At which biaxial strain in the (11-20) plane does the density of CrFeO3 (R32) reach 5.354 g/cm³, within 0.007 g/cm³? We answer this with rigid-ion Morse calculations in LAMMPS. Runs can be carried out at 0, +0.75, +1.5 and +2.25 % but not in between or beyond these settings.

The search begins at +0.75 %, with a result of 5.307 g/cm³.

It is well established that stretching a crystal usually lowers its density. With the current value too low, the sensible next choice is 0 %, and it yields 5.353 g/cm³. That is within the tolerance, so the search stops here.